**Finding a crystal with the right density among crystals of space group I4_1/a that contain oxygen**

Here we search 11 crystals of space group I4_1/a that contain oxygen for one with a density of 6.84 g/cm³, with a tolerance of 0.09 g/cm³. Each step is a SevenNet-l3i5 calculation in SevenNet for a single candidate.

For every candidate, the mean atomic mass is already known. The table lists it.

| candidate | mean atomic mass (u) |
|---|---|
| LaNbO4 | 49 |
| ZrSnO4 | 46 |
| AuReO4 | 75 |
| KBrO4 | 30 |
| LuVO4 | 48 |
| ZrSiO4 | 31 |
| BiVO4 | 54 |
| GeSnO4 | 43 |
| NbAlO4 | 31 |
| ZrGeO4 | 38 |
| CaTeO4 | 39 |

Earlier results for crystals of space group I4_1/a that contain oxygen show that those with a higher mean atomic mass mostly have a higher density. We can use this to guide our choice.

To begin, we take NbAlO4, which gives 5.08 g/cm³. Too low. The next candidate should have a higher mean atomic mass, so we take LuVO4, at 48 u, and get 6.93 g/cm³. We are now close enough to the target of 6.84 g/cm³, and this crystal is the one we wanted.